The aim is the pressure giving Sc (hcp) a density of 3.18 g/cm³, within 0.02 g/cm³, found by MACE-MPA-0 calculations in MACE 0.3.16. The computed data cover only the settings 0, 1.5, 3 and 6 GPa.

Initially, at 0 GPa, the value is 3.07 g/cm³. It is known that pressure raises the density. As the value obtained so far is too low, 1.5 GPa is chosen next and yields 3.18 g/cm³. As this lies within the tolerance, no further runs are needed. The search took two runs.